Sought is the biaxial strain in the (0001) plane at which Ba3SrNb2O9 (P6_3/mmc) has a density of 5.138 g/cm³ (within 0.009 g/cm³). Calculations with SevenNet-l3i5 in SevenNet are used for this. No settings other than 0, +1, +2 and +3 % are accessible for the runs.

The first run is made at +1 %, and 5.248 g/cm³ is obtained. Because stretching a crystal usually lowers its density, a value that is too high indicates on which side the next setting should lie. The setting +3 % was taken and yielded 5.136 g/cm³. This result is accepted, as it falls within the tolerance of the target. The search required two runs.